The search covers 11 crystals that contain germanium, with a target effective electron mass of 0.11 mₑ and a tolerance of 0.02 mₑ. Calculations are made with r2SCAN in VASP 6.6.1, one candidate at a time.

For each candidate, the minimum direct gap from previous calculations is shown in the table below.

| candidate | minimum direct gap (eV) |
|---|---|
| Si11Ge3 (Imm2) | 0.67 |
| ZrGe2SnO6 (Pm) | 3.24 |
| NaGeI3 (cubic perovskite) | 0.37 |
| SiGeO4 (Pmma) | 4.83 |
| ZnGe3O7 (C2) | 2.95 |
| SiGeO4 (Pc) | 5.05 |
| KGe2BiO6 (I-42m) | 1.62 |
| CsGeI3 (P4/mbm) | 0.59 |
| ZrGeO4 (P-4m2) | 1.68 |
| HfSiGe2O8 (C2/m) | 3.13 |
| Ge2Bi2S5 (Cm) | 0.80 |

The choice is guided by a trend seen in earlier results for crystals that contain germanium: the minimum direct gap and the effective electron mass mostly rise together. An effective electron mass of 0.59 mₑ is obtained for SiGeO4 (Pc), the first candidate. The result is too high. Si11Ge3, whose minimum direct gap is smaller at 0.67 eV, follows and gives 0.28 mₑ. Too high. A smaller minimum direct gap is chosen next, that of NaGeI3 (0.37 eV), which yields 0.07 mₑ. A linear estimate from the last two results places the target near a minimum direct gap of 0.43 eV. The closest remaining candidate, CsGeI3 at 0.59 eV, yields 0.10 mₑ. This matches 0.11 mₑ within the tolerance, so the search is concluded with this crystal.